Calculations with GFN1-xTB in tblite were used to find the pressure at which Si4Ge4SnC (R3m) has a mean nearest-neighbour distance of 2.327 Å, within 0.003 Å. No runs can be made at settings other than 0, 1, 2 and 4 GPa.

At 0 GPa, the first run gave 2.357 Å. It is known that pressure usually brings the atoms closer together. With the current value too high, the search was therefore moved to 2 GPa, where 2.337 Å was found.

Going further in the same direction, a run at 4 GPa was made, giving 2.321 Å. No setting was found that meets the tolerance. The target of 2.327 Å lies between the results for the neighbouring settings 2 GPa and 4 GPa, but neither is close enough. The closest is 4 GPa, with 2.321 Å. A straight line between the two results reaches the target at about 3.3 GPa.